The search covers 10 films with (100) faces. The goal is an ionisation energy of 8.8 eV, within 0.2 eV. Each candidate is calculated in turn with LDA in Quantum ESPRESSO. All calculations start from structures relaxed with r2SCAN. For each candidate, the band gap is already known from earlier calculations. The values follow.

| candidate | crystal structure | film | band gap (eV) |
|---|---|---|---|
| Cd2TeSe(100) | Pmn2_1 | 8.9 Å | 1.22 |
| HfO2(100) | Pca2_1 | 10.4 Å | 4.12 |
| SiGe(100) | Ama2 | 7.8 Å, H-capped | 1.07 |
| NaBF4(100) | Cmcm | 3.4 Å | 7.67 |
| PbHBrO(100) | Pnma | 10.9 Å | 2.68 |
| Sc3InN4(100) | I4/mmm | 4.5 Å | 1.30 |
| CsCSN(100) | Pnma | 15.9 Å | 4.04 |
| SiC(100) | C2/m | 14.9 Å | 0.54 |
| GaB2N3(100) | Imm2 | 8.2 Å | 2.05 |
| V2O5(100) | Pmmn | 7.1 Å | 1.97 |

The candidates are films with (100) faces. In earlier results for such crystals, a larger band gap mostly went with a higher ionisation energy. This rule guides the search. The search starts with GaB2N3(100). The result is 6.1 eV. That is too low. The next candidate has a larger band gap. It is HfO2(100), at 4.12 eV, and it gives 7.4 eV. The result is below the target, so a crystal with a larger band gap comes next. This is NaBF4(100), with 7.67 eV. Its result is 9.5 eV. The expected range for the band gap is 4.12 eV to 7.67 eV. It follows from the results so far and the rule that guided the search. No untried candidate lies inside it. The closest result was NaBF4(100)'s, at 9.5 eV. The search ends here.